The runs below search for the thickness of a film with (110) faces that gives ZnNi (P4/mmm) a mean nearest-neighbour distance of 2.4566 Å, allowing 0.0007 Å either way. They were done with PET-MAD-S 1.6 in UPET. Calculations exist at 5.8, 7.7, 9.6 and 11.5 Å. Settings in between were not run.

A first run is made at 9.6 Å. It gives 2.4522 Å. This is too low. With one run it is not yet clear which way to go, so a second run is made at 11.5 Å. It gives 2.4569 Å. The result is within the tolerance, so the search stops here.